Selection of a crystal by band gap among crystals that contain magnesium

To identify a crystal with a band gap of 5.1 eV (tolerance 0.2 eV) among 16 crystals that contain magnesium, candidates were calculated sequentially with PBE0@PBE in GPAW. The crystal structures had been relaxed with PBE before these calculations. The mean atomic mass of each candidate is already known and is listed below.

| candidate | mean atomic mass (u) |
|---|---|
| Mg2SiGeO6 (R3) | 24.53 |
| MgZn6O7 (Cm) | 37.76 |
| MgZnSeS (R3m) | 50.18 |
| Mg2ZnO3 (Immm) | 27.00 |
| BaMgTe4 (P2_1/c) | 112.01 |
| MgAl2O4 (Imma) | 20.32 |
| MgPb4Se2S3 (Cm) | 110.72 |
| MgF2 (fluorite) | 20.77 |
| Mg2PBr (R3m) | 39.87 |
| Mg2Zn2Te3Se (Pmm2) | 80.14 |
| Mg2CdO3 (Cm) | 34.84 |
| MgTe (P6_3mc) | 75.95 |
| MgCd3S4 (Amm2) | 61.22 |
| MgSiO3 (R3c) | 20.08 |
| MgZn7S8 (P3m1) | 46.15 |
| MgCd2HgTe4 (Cm) | 120.01 |

Earlier results show that band gaps of crystals that contain magnesium mostly fall as their mean atomic masses rise. The choice of candidates follows this.

MgCd2HgTe4 is calculated first and gives 1.9 eV.

The result falls short of the target. The next candidate has a lower mean atomic mass: MgCd3S4 (61.22 u), which gives 3.1 eV.

Too low. Moving to a lower mean atomic mass, the next run is Mg2ZnO3 (mean atomic mass 27.00 u), with a result of 5.2 eV.

The result matches the target, which identifies this crystal as the one sought and ends the search.